### Search over biaxial strain in the (010) plane for the wanted volume per atom of Zn6WMoN8 (Pm)

The question for Zn6WMoN8 (Pm) is at which biaxial strain in the (010) plane its volume per atom reaches 12.395 Å³, within 0.010 Å³. We are answering it with r2SCAN calculations in VASP 6.6.1. The available settings are 0, +0.5, +1 and +1.5 %, and nothing in between can be run.

We started at 0 % and got 12.193 Å³. Our current value is too low, and stretching a crystal usually gives it more volume. That tells us which side to search, so the next setting was +1 %, giving 12.328 Å³. Following a straight line through the last two runs, the target should be near +1.50 %. At +1.5 %, the nearest setting available, we get 12.399 Å³. This is close enough to the target of 12.395 Å³, and we stop after three runs.

Here are all the runs so far, in the order they were made.

| strain (%) | volume per atom (Å³) |
|---|---|
| 0 | 12.193 |
| 1 | 12.328 |
| 1.5 | 12.399 |